### Finding a suitable transverse speed of sound among crystals of space group Pmm2 that contain molybdenum

The task was to find which of 10 crystals of space group Pmm2 that contain molybdenum had a transverse speed of sound of 2.585 km/s, within 0.080 km/s. The transverse speed of sound was calculated with PET-OMat-S in UPET for one candidate at a time.

The following table gives the mean nearest-neighbour distance of the candidates, which had been calculated earlier.

<table>
<tr><th>candidate</th><th>mean nearest-neighbour distance (Å)</th></tr>
<tr><td>TaMoN2</td><td>2.208</td></tr>
<tr><td>Nb3AlCuMo3</td><td>2.592</td></tr>
<tr><td>VMoN2</td><td>2.114</td></tr>
<tr><td>NbMoN2</td><td>2.205</td></tr>
<tr><td>Ti2VMoSi4</td><td>2.569</td></tr>
<tr><td>ZrV2MoSi4</td><td>2.564</td></tr>
<tr><td>TiTaMo2Si4</td><td>2.566</td></tr>
<tr><td>Co2NiMo</td><td>2.466</td></tr>
<tr><td>WMoN2</td><td>2.185</td></tr>
<tr><td>NiMoSiGe</td><td>2.547</td></tr>
</table>

Earlier results for crystals of space group Pmm2 that contain molybdenum showed that those with a larger mean nearest-neighbour distance mostly had a lower transverse speed of sound, and this was used to guide the choice of candidates.

I started with Co2NiMo, which gave 3.142 km/s.

Because the result was too high, the search turned to a larger mean nearest-neighbour distance. Ti2VMoSi4, with a mean nearest-neighbour distance of 2.569 Å, gave 3.580 km/s.

Contrary to the rule of thumb, the result for Ti2VMoSi4 was further from the target. So the mean nearest-neighbour distance was not all that counted, and I carried on with the search. Since the result was above the target, I moved to a larger mean nearest-neighbour distance and took Nb3AlCuMo3 (2.592 Å). This gave 2.625 km/s.

This was the crystal that was being looked for, so the search ended.